Lattice parameter a of Ti3IrSi4 (Pm) as a function of share of Si replaced by Ge

The task is to find the share of Si replaced by Ge at which the lattice parameter a of Ti3IrSi4 (Pm) reaches 4.912 Å, within 0.003 Å. PBEsol calculations in VASP provide the answer. The setup permits calculations at 0, 6.25, 12.5 and 25 % and at no other settings.

Starting at 25 %, the result is 4.959 Å.

The search opens at the extreme end of the range, and the result there is too high. That leaves settings on one side only. We run 12.5 % next and obtain 4.930 Å.

A linear estimate from the last two results points to roughly 4.7 %, so the next run goes to 6.25 %, the closest available setting, and returns 4.913 Å.

The result lies within the tolerance, which ends the search after three runs.